We look for the pressure that gives MgSnO2 (P4mm) a volume per atom of 15.977 Å³, within 0.200 Å³, using r2SCAN+D3(BJ) calculations in GPAW. The available runs cover 0, 2, 4, 6 and 8 GPa and nothing in between.

The search opens at 0 GPa, where the result is 17.197 Å³.

So far the result is too high, and pressure lowers the volume per atom. That points the search toward 4 GPa, where the value becomes 15.191 Å³.

Drawing a straight line through the last two points puts the target near 2.4 GPa. The closest setting we can use is 2 GPa, and it yields 15.955 Å³.

With the target reached within the tolerance, no further runs are needed. In total the search took three runs.